The volume per atom of KNaTa2O6 (Amm2) should come to 12.75 Å³, within 0.04 Å³. The biaxial strain in the (001) plane that achieves this is sought with PBEsol in VASP 6.6.1. The available settings are 0, +1.5, +3 and +4.5 %, and nothing in between can be run.

Starting at 0 % yields 12.51 Å³. Current value: too low. It is known that stretching a crystal usually gives it more volume. Accordingly, +1.5 % comes next and gives 12.75 Å³. This lies within the tolerance. Done in two runs.